For Si7SnC8 (R3m), the shear strain between [11-20] and [1-100] is sought at which the band gap comes to 1.548 eV (within 0.010 eV). The runs use GFN1-xTB in tblite. Relaxation of the structures was done first, with PBEsol. Runs are possible only at the following settings: 0, +2.25, +4.5 and +6.75 %.

A first run at 0 % yields 1.689 eV.

An extreme setting was tried first, and its value is too high. The search therefore moves to the remaining side, starting with +4.5 %, which yields 1.554 eV.

The target 1.548 eV is met within the tolerance, and the search ends.